The aim is to find the pressure giving MnCoAs2 (Pmn2_1) a mean nearest-neighbour distance of 2.373 Å, accurate to 0.003 Å. Each run is a MACE-MPA-0 calculation in MACE 0.3.16. Any answer must be taken from the settings that can actually be run, which are 0, 4, 8, 12 and 16 GPa.

A first calculation at 4 GPa yields 2.350 Å. The value so far is too low. Since pressure usually brings the atoms closer together, the next run moves to 0 GPa, which gives 2.374 Å. This meets the target of 2.373 Å within the tolerance, so no further runs are needed.